Which of these 12 crystals of space group Ama2 has a transverse speed of sound of 1.7 km/s, within 0.1 km/s? We find out by calculating one candidate after another with PET-OMat-S in UPET. The table lists the volume per atom of every candidate, taken from earlier calculations.

| candidate | volume per atom (Å³) |
|---|---|
| In2CuAgSe4 | 27.25 |
| Mn2FeGe | 12.09 |
| CdCu2SiS4 | 20.54 |
| GaCuSiSe4 | 24.14 |
| NbV2Zn | 14.96 |
| CdAg2SnSe4 | 29.33 |
| NbV2In | 16.74 |
| Zn2GeSnAs4 | 25.06 |
| NbV2Ga | 15.07 |
| NbV2Al | 15.21 |
| Ag2HgGeTe3Se | 31.83 |
| Al2Ga2SbAs2P | 24.41 |

For crystals of space group Ama2, earlier results point one way: a larger volume per atom mostly comes with a lower transverse speed of sound. The choice of candidate follows this.

Ag2HgGeTe3Se first. Its transverse speed of sound is 1.4 km/s. Below target. Next is CdAg2SnSe4, with a smaller volume per atom of 29.33 Å³. Result: 1.3 km/s. That is further off, although the volume per atom of CdAg2SnSe4 pointed the other way. So the volume per atom is only a guide. The search continues. Since that is too low, we pick a crystal with a smaller volume per atom, namely Al2Ga2SbAs2P at 24.41 Å³. It gives 3.0 km/s. Join the last two results with a straight line and the target falls at a volume per atom near 28.17 Å³. We take In2CuAgSe4, with 27.25 Å³, and get 1.7 km/s. So this is the crystal we were looking for.